The question is at which biaxial strain in the (0001) plane the mean nearest-neighbour distance of Ga3InTeSe3 (P3m1) reaches 2.547 Å, within 0.001 Å. I answered it with PBE+D3(BJ) calculations in the unnamed plane-wave code. The settings available to me are -1.5, -0.75, 0, +0.75 and +1.5 %, and nothing in between.

I started at 0 %. That gives 2.541 Å.

Right now the value is too low. Since stretching a crystal usually moves its atoms apart, I moved to +1.5 %. The value there is 2.553 Å.

A linear estimate through the last two runs points to about +0.75 %. +0.75 % is the nearest setting available, and it gives 2.547 Å.

That is within the tolerance, so the search stops here.